The strain normal to the plane of ScInSi2O7 (C2) is to be brought to 1.11 %, within 0.20 %, by adjusting the biaxial strain in the (001) plane. Each setting is calculated with SevenNet-l3i5 using SevenNet. Calculations are available only at the following settings: -2, -1, +1 and +2 %.

A first calculation at +2 % gives -2.12 %. It is known that a crystal that is stretched in a plane usually gets thinner across it. With the current value too low, the next run therefore uses -1 % and returns 1.07 %. This value is acceptable, being within the tolerance, and the search concludes with two runs in all.